We looked for the strain along [0001] under uniaxial stress that brings the mean nearest-neighbour distance of Al3AsPN (P3m1) to 2.1715 Å (tolerance 0.0007 Å), calculating with vdW-DF-cx in SIESTA 5.4.2. Calculations can only be run at the following settings: -1.5, -0.75, 0, +0.75 and +1.5 %.

The run at −0.75 % comes out at 2.1661 Å.

The value so far is too low. Since stretching a crystal usually moves its atoms apart, the next run uses 0 %, which gives 2.1677 Å.

The last two points, joined by a straight line, meet the target at about +1.78 %. We used +1.5 %, the nearest setting, which gives 2.1728 Å.

The target is enclosed by 0 % and +1.5 %. A run at +0.75 %, between them, yields 2.1695 Å.

2.1715 Å falls between the results for +0.75 % and +1.5 %, two adjacent settings, but neither result is within the tolerance, so no setting qualifies. The best is +1.5 %, with 2.1728 Å. A straight line between them meets the target at roughly +1.20 %.